Goal for PbSe (single layer): find the biaxial strain in its plane that gives an ionisation energy of 4.758 eV, to within 0.030 eV. Runs are done in GPAW 26.7.0 at the HSE06@PBE level. Geometries come from an earlier relaxation with PBEsol. We can set up runs at 0, +1.2, +2.4 and +4.8 % and at no other setting.

The first setting tried is 0 %, which gives 4.597 eV. With the first run at the end of the range and the result too low, the search can only go one way. +2.4 % comes next and gives 4.902 eV. Straight-line estimate: +1.3 %. The run at +1.2 %, nearest to it, yields 4.755 eV. Close enough to 4.758 eV. Stopped after three runs.